## A survey of films with (010) faces for a chosen electron affinity

We seek, among 9 films with (010) faces, a crystal whose electron affinity equals 3.468 eV to within 0.070 eV, calculating the electron affinity of each candidate in turn with GPAW 26.7.0 using HSE06@PBE. All crystals were first relaxed at the PBE level, and these structures were then used throughout. Earlier calculations provide the band gap for every candidate, as summarised below.

| candidate | crystal structure | film | band gap (eV) |
|---|---|---|---|
| Ca4AsPI2(010) | C2/m | 8.7 Å | 2.062 |
| Si2Ge3Sn(010) | Imm2 | 18.4 Å, H-capped | 0.952 |
| Ca2PbO4(010) | Pbam | 9.9 Å | 2.782 |
| BiSI(010) | Pnma | 6.2 Å | 2.380 |
| CaMgF4(010) | Cmmm | 14.3 Å | 7.961 |
| Si3Ge(010) | Imm2 | 19.3 Å, H-capped | 1.038 |
| Al2InAsP2(010) | – | 12 Å, As at the surface | 1.672 |
| Ga2Se3(010) | Cc | 18.0 Å | 2.015 |
| BaCl2(010) | Pnma | 9.4 Å | 6.338 |

For films with (010) faces, earlier results show that the band gap and the electron affinity mostly move in opposite directions, with a larger band gap usually coinciding with a smaller electron affinity, and the search made use of this.

The search starts with BaCl2(010), for which the calculation gives 1.517 eV. As the result falls short of the target, the search turns to a crystal with a smaller band gap, namely Si3Ge(010) (1.038 eV), and obtains 3.681 eV. The linear estimate points to a band gap of about 1.560 eV, and among the crystals still available Al2InAsP2(010), at 1.672 eV, lies closest. It gives 4.043 eV. The result for Al2InAsP2(010) has moved away from the target, contrary to the rule of thumb, so the band gap is evidently not all that matters. Because the last value is too high, Ca2PbO4(010) is chosen next for its larger band gap of 2.782 eV, yielding 3.512 eV. The crystal thus satisfies the requirement, and the search concluded after four runs.